Screening crystals of space group P4/mmm for a target elastic constant C13

The question is which of 9 crystals of space group P4/mmm has an elastic constant C13 of 121 GPa, within 3 GPa. The elastic constant C13 is calculated one candidate at a time with r2SCAN in the unnamed plane-wave code. The table below gives the formation energy of each candidate, taken from earlier calculations.

| candidate | formation energy (eV/atom) |
|---|---|
| Mn4Co3Pd | −0.2250 |
| GaNi5P | −0.4487 |
| CuIr | 0.2726 |
| Al6Ni3PtRu2 | −0.7671 |
| TaVW2 | −0.0333 |
| Ba3Hf2PbO9 | −3.0677 |
| Ba2NbAlO6 | −3.1702 |
| CoNiSn2 | 0.2359 |
| Mn4Co3Pt | −0.2865 |

Among crystals of space group P4/mmm, a higher formation energy mostly goes with a higher elastic constant C13. The search uses this rule to choose the next candidate. We start with CuIr. The calculation gives 218 GPa. The value is above the target. The next candidate needs a lower formation energy. Ba3Hf2PbO9 has −3.0677 eV/atom and gives 82 GPa. The target is higher than this result. A candidate with a higher formation energy is therefore chosen. GaNi5P, at −0.4487 eV/atom, gives 150 GPa. Too high, so we move to a lower formation energy. The candidate is Al6Ni3PtRu2, at −0.7671 eV/atom. The calculation yields 135 GPa. After four runs, the screening stops without a suitable crystal. The wanted formation energy should lie between −3.0677 eV/atom and −0.7671 eV/atom, given the results and the rule that guided the search. No candidate left to try falls inside this window. The nearest value came from Al6Ni3PtRu2, with 135 GPa.